Control of the ionisation energy of CdS (zinc blende) through the thickness of a film with (110) faces

The aim was an ionisation energy of 5.961 eV for CdS (zinc blende), within 0.004 eV, by varying the thickness of a film with (110) faces. Calculations used PBE in VASP. Only 6.3, 10.5, 14.6 and 18.8 Å are available as settings for the runs.

The first run, at 6.3 Å, gives 5.892 eV. The result of the first run was too low. That run used a setting at the end of the range, so only one side was left to search. With 14.6 Å, the value was 5.975 eV. The results at 6.3 Å and 14.6 Å bracket the target. A run at 10.5 Å, between them, gives 5.959 eV. This is within the tolerance, and the search ends.

Each run from the steps above is given in the table below, in the order performed.

| thickness (Å) | ionisation energy (eV) |
|---|---|
| 6.3 | 5.892 |
| 14.6 | 5.975 |
| 10.5 | 5.959 |